We want the biaxial strain in the (0001) plane at which GaN (wurtzite) has a minimum direct gap of 1.925 eV. A deviation of up to 0.009 eV is acceptable. The calculations use PBEsol in Quantum ESPRESSO. Only the settings -0.75, 0, +0.75 and +1.5 % are available for the calculations.

We begin at 0 %. The result is 1.895 eV. This is too low. One run alone does not tell us which way to go, so we try -0.75 %. It gives 1.923 eV. The value matches the target within the tolerance. The search is complete after two runs.